## Search over biaxial strain in the (001) plane for a target mean nearest-neighbour distance in ZnS (zinc blende)

Goal: a mean nearest-neighbour distance of 2.3567 Å (within 0.0008 Å) for ZnS (zinc blende), reached by changing the biaxial strain in the (001) plane. Calculations were done with Stillinger-Weber in LAMMPS. Only the settings 0, +0.8, +1.6 and +2.4 % were available for the runs.

The first run, at 0 %, gave 2.3409 Å. Because stretching a crystal usually moves its atoms apart and the last result was too low, the next setting followed directly: +1.6 %. Its run gave 2.3508 Å.

From a linear estimate through the last two runs, the target lay at about +2.55 %. We ran the nearest available setting, +2.4 %, and got 2.3563 Å. The value was within the tolerance, so we stopped after three runs.

The runs described above are collected in the following table, in the order they were made.

\begin{tabular}{lr}
\hline
strain (\%) & mean nearest-neighbour distance (Å) \\
\hline
0 & 2.3409 \\
1.6 & 2.3508 \\
2.4 & 2.3563 \\
\hline
\end{tabular}